Finding the strain along [111] under uniaxial stress at which GeSn (zinc blende) reaches a target uniaxial stress

At which strain along [111] under uniaxial stress does the uniaxial stress of GeSn (zinc blende) reach −0.35 GPa, within 0.08 GPa? This question is answered by calculations with PBE in GPAW 26.7.0. Each run must use one of the following settings: -1, -0.5, +0.5 and +1 %.

Starting at −1 %, the value comes out as −0.79 GPa.

It is known that more stretching needs more tensile stress. With the present value too low, the search therefore continues with −0.5 %, and the result is −0.39 GPa. The result falls within the tolerance, and the search stops after two runs.